Target: a Young's modulus of 238.7 GPa, within 8.0 GPa. Candidates: 16 crystals of the Cu3Au type that contain nickel. Each is calculated in turn with PET-OMat-S in UPET.

From earlier calculations, the mean nearest-neighbour distance is known for every candidate:

| candidate | mean nearest-neighbour distance (Å) |
|---|---|
| NiW3 | 2.761 |
| Cd3Ni | 2.953 |
| NiAg3 | 2.826 |
| NiAu3 | 2.838 |
| NiPt3 | 2.738 |
| NiPd3 | 2.723 |
| FeNi3 | 2.497 |
| NiRu3 | 2.648 |
| YNi3 | 2.719 |
| NiCu3 | 2.532 |
| Ni3Sn | 2.633 |
| Mn3Ni | 2.518 |
| NiMo3 | 2.734 |
| Ni3Si | 2.475 |
| Ni3Pt | 2.578 |
| ScNi3 | 2.617 |

Among crystals of the Cu3Au type that contain nickel, a larger mean nearest-neighbour distance has mostly gone with a lower Young's modulus in earlier results. The choice follows this trend.

1. For NiAu3, the first candidate, the Young's modulus comes out as 71.2 GPa.
2. Too low. Next comes Ni3Pt, with a smaller mean nearest-neighbour distance of 2.578 Å. Result: 233.5 GPa.

This crystal meets the target of 238.7 GPa, and the search ends after two runs.